Goal: the share of O replaced by S that brings the volume per atom of LiNbO2 (P6_3/mmc) to 10.6 Å³, within 0.2 Å³. Each run is a calculation with MACE-MPA-0+D3(BJ) in MACE. The calculations can be set up at 0, 12.5, 50, 87.5 and 100 %, and at no other settings.

At 50 % the result is 12.8 Å³. The result lies above the target, and the direction is not yet known. A run at 87.5 % gives 14.6 Å³. From the last two runs, a linear estimate gives 4 %. The closest setting available is 0 %, and it gives 9.9 Å³. A straight line through the last two runs reaches the target at about 13 %. The nearest available setting is 12.5 %, which gives 10.5 Å³. The target of 10.6 Å³ is now met within the tolerance, so the search ends after four runs.